One at a time, 9 crystals that contain aluminium are calculated with MEAM in LAMMPS 22 Jul 2025 until one has an elastic constant C12 of 151 GPa, within 3 GPa.

Earlier calculations supply the following values of mean nearest-neighbour distance:

```
candidate          mean nearest-neighbour distance (Å)
AlN (wurtzite)                                    1.89
Al3Fe4 (I4/mmm)                                   2.48
AlNi (R-3m)                                       2.53
MgAl7 (R-3m)                                      2.86
Al5CoNi4 (P4/mmm)                                 2.48
Al5Co4Ni (P4/m)                                   2.47
Al3Co (P-6m2)                                     2.57
AlCo (CsCl type)                                  2.48
Al4Co (R-3m)                                      2.58
```

In earlier results for crystals that contain aluminium, mean nearest-neighbour distance and elastic constant C12 mostly move in opposite directions, a larger mean nearest-neighbour distance coming with lower values of elastic constant C12. The next candidate is chosen accordingly.

The first candidate is MgAl7, with an elastic constant C12 of 51 GPa.

That is too low, so a crystal with a smaller mean nearest-neighbour distance comes next: Al5Co4Ni, with 2.47 Å. It gives 94 GPa.

A linear estimate from the last two results points to a mean nearest-neighbour distance of about 1.95 Å. The nearest remaining candidate is AlN, at 1.89 Å, which gives 203 GPa.

The results so far and the rule that guided the search place the wanted mean nearest-neighbour distance between 1.89 Å and 2.47 Å, but no untried candidate falls in that range. The closest result, after three runs, was that of AlN, at 203 GPa.